Finding the biaxial strain in the (0001) plane that gives Ti2Pt3Se10 (P-3m1) a chosen density

The task is to find the biaxial strain in the (0001) plane at which Ti2Pt3Se10 (P-3m1) has a density of 8.05 g/cm³, within 0.02 g/cm³. Calculations with PBE+D3(BJ), run in VASP, provide the answer. The available runs cover -2.4, -1.2, 0, +1.2 and +2.4 % and nothing in between.

A first run at +1.2 % returns 7.83 g/cm³. It is known that stretching a crystal usually lowers its density. With the current value too low, the search moves to -1.2 % and obtains 7.99 g/cm³. Drawing a straight line through the last two points puts the target near -2.1 %. The closest setting we can use is -2.4 %, and it yields 8.05 g/cm³. The value meets the target of 8.05 g/cm³ within the tolerance. The search is complete after three runs.